At what biaxial strain in the (100) plane does the density of ZrTiCu2 (Amm2) reach 7.159 g/cm³, within 0.010 g/cm³? Calculations with PBEsol in GPAW 26.7.0 are used to answer this. The available runs are limited to the settings -1.6, -0.8, 0, +0.8 and +1.6 %.

At 0 %, the starting point, the result is 7.101 g/cm³.

Given that stretching a crystal usually lowers its density, a value that is too low points towards -0.8 %. The run at that setting gives 7.157 g/cm³. That result lies within the tolerance, and the search is complete.